An elastic constant C12 of 33.93 GPa, with a tolerance of 7.00 GPa, is to be found among 12 crystals that contain phosphorus. Each candidate is calculated separately with PET-OMAD-S in UPET 0.3.1. The following table lists the previously calculated volume per atom of each candidate.

| candidate | volume per atom (Å³) |
|---|---|
| Al2PN (R-3m) | 11.83 |
| In4BiP3 (P-43m) | 28.13 |
| ZnInPS (R3m) | 22.59 |
| Al4AsP3 (I-42m) | 21.03 |
| CuGeP2 (I-42d) | 18.33 |
| NaPdPSe4 (I4/mcm) | 25.74 |
| TaNb2WP4 (R3m) | 15.88 |
| Zn3InAs2P (P-6m2) | 20.40 |
| BPSe4 (I-4) | 22.16 |
| SrP (P-62m) | 27.45 |
| HfRhSiP (P4/nmm) | 15.26 |
| AlGa2InP4 (P-4m2) | 21.46 |

Earlier results for crystals that contain phosphorus indicate that those with a larger volume per atom mostly have a lower elastic constant C12, and the choice was guided by this.

Starting with BPSe4, a value of 1.96 GPa is found.

As the result is below the target, Zn3InAs2P was chosen next for its smaller volume per atom (20.40 Å³). This gives 54.56 GPa.

From a straight line through the two most recent results, a volume per atom of about 21.09 Å³ is expected to meet the target. Al4AsP3, with 21.03 Å³, is nearest among those left and yields 60.28 GPa.

For Al4AsP3, the result went the wrong way despite its volume per atom. Other factors besides volume per atom clearly play a part, so further candidates are calculated. To bring the result down, AlGa2InP4 was tried, having a larger volume per atom of 21.46 Å³. It gives 32.27 GPa.

The search therefore stops here, since this is the crystal that was sought.